Sought is the pressure at which K2Se (antifluorite) has a band gap of 2.302 eV, within 0.020 eV. Calculations with PBE in VASP are used. Runs are restricted to 0, 1, 2 and 3 GPa, and no other settings can be used.

Starting at 0 GPa, the result is 2.086 eV. A result below the target was obtained at the very first setting, which lay at one end of the range. Only one direction was therefore left open, and 1 GPa was run next, giving 2.209 eV. From a straight line through the last two results, the target is expected at about 1.8 GPa. The run at 2 GPa, the nearest possible, gives 2.308 eV. This is within the tolerance, and the search ends.